Calculations with PBEsol in the unnamed plane-wave code are used to find the strain along [010] under uniaxial stress at which the volume per atom of Li2SO4 (P2_1/c) comes to 11.789 Å³, within 0.004 Å³. The runs are limited to -2.25, -1.5, -0.75 and 0 %, and no other settings can be calculated.

A first run was made at 0 %, giving 11.843 Å³.
With the value so far being too high, the search is moved towards -1.5 %, because stretching a crystal usually gives it more volume. This run gives 11.789 Å³.
The result lies within the tolerance of the target, and no further runs are made. In total, two runs were required.